This search looked for a crystal among 9 crystals of space group Amm2 whose maximum zone-centre phonon frequency without LO shift was 386 cm⁻¹ to within 10 cm⁻¹. Each candidate was calculated separately with PET-OMAD-S in UPET.

The following values of mean nearest-neighbour distance, one per candidate, came from earlier calculations.

```
candidate    mean nearest-neighbour distance (Å)
Ca2GaSb                                   2.9592
Ta5NbC3N3                                 2.1018
Cu3Au3Bi2                                 2.6907
V2Si3Ge                                   2.5434
Ga2In2SbP3                                2.4575
GaIn3Sb3As                                2.6881
Nb2Ru3MoSi3                               2.4745
V2Ru3MoSi3                                2.4290
Ta2Ru3MoSi3                               2.4716
```

For crystals of space group Amm2, earlier results indicated that maximum zone-centre phonon frequency without LO shift mostly fell as mean nearest-neighbour distance rose, with a larger mean nearest-neighbour distance giving a lower maximum zone-centre phonon frequency without LO shift. Candidates were chosen accordingly. The first calculation, for Cu3Au3Bi2, gave 196 cm⁻¹. The result was below the target, so the next candidate had a smaller mean nearest-neighbour distance. This was Ta2Ru3MoSi3 (2.4716 Å), which gave 443 cm⁻¹. A straight line through the last two results put the target at a mean nearest-neighbour distance of about 2.5222 Å. Of the remaining candidates, V2Si3Ge came nearest, with 2.5434 Å, and it gave 383 cm⁻¹. This crystal met the tolerance, and the search ended with it. In total, three runs were made.